Our question concerns MgO (rock salt): which strain along [001] under uniaxial stress yields a volume per atom of 9.273 Å³ within 0.010 Å³? We proceed by running PBEsol calculations in VASP 6.6.1. Calculations are available only at -2, -1, 0, +1 and +2 %, so the answer has to be one of these settings.

At 0 %, the starting point, the result is 9.326 Å³.

Because stretching a crystal usually gives it more volume and the current value is too high, the search moves to -1 %. The result there is 9.277 Å³.

Since this is within the tolerance of the target value, the search is complete after two runs.